This search varies the biaxial strain in the (001) plane for Hf4CN3 (Cmmm) until its strain normal to the plane comes within 0.1 % of -0.3 %. Each run uses PBE in the unnamed code. Runs are possible only at -1, -0.5, +0.5 and +1 %.

Starting at -1 %, the calculation returns 0.6 %. Because a crystal that is stretched in a plane usually gets thinner across it, a value that is too high calls for a step toward -0.5 %. That run yields 0.3 %. A straight line through the last two runs reaches the target near +0.50 %. The nearest available setting is +0.5 %, which gives -0.3 %. That is within the tolerance. The search ends after three runs.